Task: which of 11 films that contain strontium has a surface energy of 0.63 J/m², within 0.02 J/m²? We calculate the surface energy with MACE-MPA-0 in MACE, one candidate at a time.

We already know the mean nearest-neighbour distance of every candidate from earlier calculations:

| candidate | crystal structure | film | mean nearest-neighbour distance (Å) |
|---|---|---|---|
| SrCaSn(010) | Pnma | 10.3 Å | 3.2151 |
| SrCuSb(11-20) | P6_3/mmc | 6.7 Å | 2.7927 |
| SrLaGaO4(100) | I4mm | 9.6 Å | 2.1000 |
| SrSb2O6(10-11) | P-31m | 14.0 Å | 2.0526 |
| Sr3MnN3(0001) | P6_3/m | 5.2 Å | 2.0917 |
| Sr2AgO4(001) | I4/mmm | 18.7 Å | 2.1883 |
| Sr2Ag2PbAs(11-20) | P-6m2 | 4.7 Å | 2.8818 |
| BaSrZrHfO6(100) | I-4 | 5.9 Å | 2.1166 |
| BaSrPI(11-20) | R3m | 4.6 Å | 3.0243 |
| Sr2HfTiO6(100) | I4/m | 8.5 Å | 2.0626 |
| NaSrAs(10-10) | P-62m | 6.7 Å | 2.9752 |

Earlier results for films that contain strontium show a pattern. Those with a larger mean nearest-neighbour distance mostly have a lower surface energy. This guides our choice. For Sr2Ag2PbAs(11-20), the first candidate, the surface energy is 0.57 J/m². This is too low. So we pick a crystal with a smaller mean nearest-neighbour distance: Sr2AgO4(001), with 2.1883 Å. It gives 0.62 J/m². So this crystal is the one we wanted. We stop.